This search looked for a crystal among 9 crystals of space group P4/nmm whose c-axis lattice thermal conductivity at 300 K was 0.9 W/(m K) to within 0.1 W/(m K). Each candidate was calculated separately with PET-OMat-S in UPET 0.3.1.

Each candidate is listed below with its mean atomic mass, which was known before the search.

| candidate | mean atomic mass (u) |
|---|---|
| NaMgAs | 41 |
| NaMgP | 26 |
| CaClF | 32 |
| LiBeP | 16 |
| NaZnP | 40 |
| KLiS | 26 |
| KLiSe | 42 |
| RbLiSe | 57 |
| KNaTe | 63 |

In earlier results for crystals of space group P4/nmm, a lower c-axis lattice thermal conductivity at 300 K was mostly found where the mean atomic mass was higher. This trend guided the search. CaClF was calculated first and gave 1.4 W/(m K). Being too high, the value called for a crystal with a higher mean atomic mass. NaZnP, at 40 u, was chosen and gave 1.8 W/(m K). With NaZnP, the value went the wrong way despite the rule of thumb, so mean atomic mass was not the only factor. The search was continued. Since the last result exceeded the target, RbLiSe was tried next, as its mean atomic mass of 57 u was higher. It gave 0.9 W/(m K). The candidate RbLiSe gave 0.9 W/(m K), which met the target, and the search stopped after three runs.